# Target formation energy among crystals that contain gold

Task: find which of 12 crystals that contain gold has a formation energy of -0.2718 eV/atom, within 0.0400 eV/atom. The formation energy is calculated for one candidate at a time with PBE in GPAW.

The volume per atom of every candidate is known from earlier calculations and is listed below.

| candidate | structure | volume per atom (Å³) |
|---|---|---|
| KAu2 | P6_3/mmc | 23.82 |
| Cs2Au2IBr5 | Fmm2 | 38.59 |
| Sc2AgAu | Heusler | 19.93 |
| Ag2AuSn | P3m1 | 20.12 |
| In2Au3SnBi3 | P3m1 | 27.42 |
| Nb6AuPt | Pm-3 | 17.64 |
| NaAuTe | P4/nmm | 25.89 |
| Ag2AuSn | Pmm2 | 19.48 |
| Cu2AgAu3Sn2 | Pm | 18.24 |
| Au4SeS | Amm2 | 25.60 |
| Na2YAuCl6 | Fm-3m | 30.22 |
| AuPd3Pt | Pmmm | 15.91 |

Earlier results for crystals that contain gold indicate that those with a larger volume per atom mostly have a lower formation energy, and the search uses this. First, NaAuTe is calculated. Its formation energy is -0.4409 eV/atom. Next, with a smaller volume per atom: KAu2 (23.82 Å³), giving -0.3130 eV/atom. The result lies below the target, so the search moves to a smaller volume per atom. Sc2AgAu, at 19.93 Å³, gives -0.5772 eV/atom. Against the rule of thumb, Sc2AgAu moved the result away from the target. Volume per atom alone does not decide, and the search goes on. To raise the result, Nb6AuPt is tried, with a smaller volume per atom of 17.64 Å³. It gives -0.2629 eV/atom. This crystal is the one sought, and the search ends.